The question here is at which strain along [0001] under uniaxial stress the density of WMo2 (CdI2 type) reaches 13.32 g/cm³, within 0.01 g/cm³. We answer it with PBEsol calculations in GPAW 26.7.0. The settings we can run are -1.5, 0, +1.5 and +3 %, and those are the only ones available to us.

A first run at 0 % gives 13.48 g/cm³. Here the physics tells us where to go: stretching a crystal usually lowers its density. Our value is too high, so we step to +1.5 % and get 13.40 g/cm³.

From the last two runs, a linear estimate says about +3.0 %. We go to +3 %, as close as we can get, and the result is 13.32 g/cm³. That falls within the tolerance, so we are done.

Laid out in order, the runs look like this.

\begin{tabular}{lr}
\hline
strain (\%) & density (g/cm³) \\
\hline
0 & 13.48 \\
1.5 & 13.40 \\
3 & 13.32 \\
\hline
\end{tabular}